Tuning the volume per atom of Si3N4 (Fd-3m) by share of Si replaced by Ge

We ask at which share of Si replaced by Ge the volume per atom of Si3N4 (Fd-3m) reaches 8.214 Å³, within 0.090 Å³. r2SCAN calculations in VASP answer this. Calculations are available only at 0, 33.3, 50, 83.3 and 100 %.

We start at 33.3 %. This gives 8.811 Å³.

The result is too high. To find the direction, we run at 0 % and obtain 8.253 Å³.

The result lies within the tolerance. The search ends after two runs.